Using Quantum ESPRESSO 7.5 with r2SCAN, we search for the strain along [110] under uniaxial stress at which ZrO2 (P4_2/nmc) has a minimum direct gap of 4.50 eV, to within 0.01 eV. We took structures that had already been relaxed with PBEsol. Runs can be done at 0, +1, +2 and +3 %, but not at any setting in between or beyond.

We start at 0 % and get 4.77 eV. Starting at one end of the range gave a value above what we want. From here the search can only go one way, so we try +1 %. The result is 4.70 eV. From a straight line through the two latest results, the target should be reached at about +3.9 %. Running at +3 %, the nearest option, gives 4.50 eV. That meets the target of 4.50 eV. The search is complete after three runs.